Calculations with UPET 0.3.1, using PET-OMat-S, are performed candidate by candidate in order to find which of 12 crystals of four elements has a maximum zone-centre phonon frequency without LO shift of 654 cm⁻¹, within 20 cm⁻¹.

From earlier work, the mean nearest-neighbour distance is available for each of the candidates, and is collected in the following table.

| candidate | structure | mean nearest-neighbour distance (Å) |
|---|---|---|
| GaInBN3 | Imm2 | 1.8501 |
| Sc2GeTe2Se2 | Imm2 | 2.7221 |
| Ta2VRu2N5 | P-6m2 | 2.1124 |
| ZrV2MoSi4 | Pmm2 | 2.5642 |
| NbFePb2O6 | Pmm2 | 2.0146 |
| La2ScBiO6 | P4/mmm | 2.2416 |
| BaNi2AsP | I4mm | 2.4996 |
| Ti2Ta2Si3Ge | Pmm2 | 2.6027 |
| Ba2LaNbO6 | Fm-3m | 2.2756 |
| MgZn5Te3Se3 | P3m1 | 2.5484 |
| Al4CoNiRh2 | P4/mmm | 2.5419 |
| MnFe2BiO6 | R3 | 2.0319 |

Among crystals of four elements, a larger mean nearest-neighbour distance has generally gone together with a lower maximum zone-centre phonon frequency without LO shift in earlier results. The search makes use of this.

Starting with ZrV2MoSi4, one obtains a maximum zone-centre phonon frequency without LO shift of 419 cm⁻¹. To raise the result, a candidate with a smaller mean nearest-neighbour distance is needed, and La2ScBiO6 (2.2416 Å) is calculated next, giving 651 cm⁻¹. The target of 654 cm⁻¹ is matched to within the tolerance, and the search among the crystals stops here.